Finding the biaxial strain in the (001) plane that gives Al2NiRu (P4/mmm) a desired density

Suppose we need the density of Al2NiRu (P4/mmm) to be 7.077 g/cm³, within 0.010 g/cm³. Calculations with PBEsol in VASP tell us which biaxial strain in the (001) plane achieves this. Calculations are available only at the following settings: -3, -2, -1 and 0 %.

A first calculation at -1 % yields 7.169 g/cm³. With the result too high, we can rely on a simple physical fact: stretching a crystal usually lowers its density. The setting that this suggests next is 0 %, and it gives 7.082 g/cm³. That is close enough to the target of 7.077 g/cm³, and the search stops.